Among 10 sheets that contain tin, one with an in-plane Young's modulus of 77.0 N/m, within 0.7 N/m, is sought. The in-plane Young's modulus is obtained with PET-MAD-S 1.6+D3(BJ) in UPET, one candidate per run. Earlier calculations provide the mean nearest-neighbour distance of all candidates. They are collected in the table below.

| candidate | mean nearest-neighbour distance (Å) |
|---|---|
| PtSnS4 | 2.43 |
| PtSnSe4 | 2.55 |
| ZrSn2S6 | 2.57 |
| ZrHfSnS6 | 2.56 |
| PtSnTe4 | 2.74 |
| SiSnSe2S2 | 2.44 |
| SnBrN | 2.31 |
| SnS2 | 2.57 |
| SnSe2 | 2.71 |
| SnSeS | 2.62 |

The candidates are sheets that contain tin. For such sheets that contain tin, earlier results link a larger mean nearest-neighbour distance with a lower in-plane Young's modulus in most cases. The choice relies on this link. The first calculation, for ZrHfSnS6, yields an in-plane Young's modulus of 68.4 N/m. Below target. Next is PtSnSe4, chosen for its smaller mean nearest-neighbour distance (2.55 Å), with the result 65.8 N/m. Against the trend, PtSnSe4 moves the result away from the target. The search continues, with mean nearest-neighbour distance treated as a guide rather than a rule. Since the value is below the target, a crystal with a smaller mean nearest-neighbour distance is chosen next. This is PtSnS4 (2.43 Å), which gives 77.4 N/m. This crystal is the one that was looked for, and the search ends here.